# Finding the biaxial strain in the (100) plane that gives LaTaSiGeO8 (I-4m2) a desired in-plane stress

To find out which biaxial strain in the (100) plane gives LaTaSiGeO8 (I-4m2) an in-plane stress of -7.0 GPa, within 0.6 GPa, we carry out a series of PBE calculations in CP2K. Calculations are available only at the following settings: -1.5, -0.75, +0.75 and +1.5 %.

We begin at +0.75 % and obtain 3.0 GPa.

With the result too high, we can rely on a simple physical fact: more stretching needs more tensile stress. The setting that this suggests next is -1.5 %, and it gives -6.7 GPa. This is within the tolerance, so the search ends here after two runs.